There are 11 crystals of space group Cm that contain sulfur to choose from, and the goal is a Young's modulus of 56.0 GPa within 1.0 GPa. Candidates are calculated in turn with PET-OMat-S in UPET. The formation energy of each candidate is already known from earlier calculations:

```json
[
  {"candidate": "MnCdS2", "formation energy (eV/atom)": -0.6028},
  {"candidate": "MgZn2CdSeS3", "formation energy (eV/atom)": -0.8760},
  {"candidate": "Cd4Te2SeS", "formation energy (eV/atom)": -0.5230},
  {"candidate": "MgZn2CdSe3S", "formation energy (eV/atom)": -0.8399},
  {"candidate": "Zr3Hf5S4", "formation energy (eV/atom)": -1.0489},
  {"candidate": "Mg5Se2S3", "formation energy (eV/atom)": -1.3472},
  {"candidate": "Hg5SeS4", "formation energy (eV/atom)": -0.1352},
  {"candidate": "ZnHgS2", "formation energy (eV/atom)": -0.4600},
  {"candidate": "GaInS3", "formation energy (eV/atom)": -0.5973},
  {"candidate": "CdAg2SnTe3S", "formation energy (eV/atom)": -0.2552},
  {"candidate": "Mg3SnPb2Se3S3", "formation energy (eV/atom)": -0.8705}
]
```

Earlier results for crystals of space group Cm that contain sulfur show that those with a higher formation energy mostly have a lower Young's modulus. That guides the choice of the next candidate. The first candidate is MgZn2CdSeS3, with a Young's modulus of 60.8 GPa. To bring the value down, the next candidate has a higher formation energy: MgZn2CdSe3S (-0.8399 eV/atom). The result is 55.5 GPa. That matches the target within the tolerance, so the search stops with this crystal.